Among 12 crystals that contain nitrogen, a crystal is sought whose band gap is 1.2 eV ± 0.1 eV. Candidates are calculated one by one with HSE06 in the unnamed plane-wave code. Structures: relaxed with PBE prior to these calculations. Known mean atomic mass of the candidates:

| candidate | mean atomic mass (u) |
|---|---|
| Zr3Hf3N8 (Imm2) | 66 |
| YGa2N3 (Immm) | 45 |
| MgSiN2 (R3m) | 20 |
| ZnSnN2 (Pna2_1) | 53 |
| Zn2Co6BN (P4/mmm) | 51 |
| Y2ScInN4 (I-4m2) | 49 |
| Sc4GaN5 (C2/m) | 32 |
| Fe4N (Pm-3m) | 47 |
| ScInN2 (P4/mmm) | 47 |
| YSc2N3 (Cmcm) | 37 |
| MgZnSi2N4 (P2_1) | 25 |
| TaN (WC type) | 97 |

Rule from earlier results, limited to crystals that contain nitrogen: a higher mean atomic mass mostly goes with a smaller band gap. This rule guides the choice.

Run 1: ScInN2, 1.4 eV.

The result exceeds the target. The next candidate has a higher mean atomic mass: Y2ScInN4 (49 u), giving 1.8 eV.

Contrary to the guide, Y2ScInN4 moves the result away from the target. The mean atomic mass is therefore not the only factor, and the search goes on. Since the value lies above the target, ZnSnN2 is chosen for its higher mean atomic mass of 53 u. It yields 1.2 eV.

With this result the crystal matches the target of 1.2 eV within the tolerance, and the search stops.